## Selecting from crystals of space group Cm by shear modulus

Among 11 crystals of space group Cm, one with a shear modulus of 67.41 GPa (tolerance 3.00 GPa) is sought. Each candidate is calculated separately, PET-OMAD-S in UPET. The candidates and their volumes per atom, as found in earlier calculations, are as follows.

| candidate | volume per atom (Å³) |
|---|---|
| ZnHg3Te2SeS | 28.86 |
| Ti4Mo4C5 | 11.79 |
| Al3Ga3AsN5 | 12.51 |
| Zn2Cd2HgSe3S2 | 24.32 |
| Si7GeC2 | 15.72 |
| TaNbSb2 | 20.72 |
| Si7Ge2C | 18.03 |
| Ge9Sn | 23.89 |
| Al7InAs3P5 | 21.91 |
| Cd3Pb9Te6SeS5 | 28.05 |
| BiSb3Te4S2 | 29.50 |

Earlier results for crystals of space group Cm show that those with a larger volume per atom mostly have a lower shear modulus. This guides the choice of the next candidate. Run 1, Al3Ga3AsN5: 79.43 GPa. Too high. Si7GeC2, whose volume per atom is 15.72 Å³, is larger in volume per atom and gives 68.23 GPa. This crystal matches the target within the tolerance, which ends the search after two runs.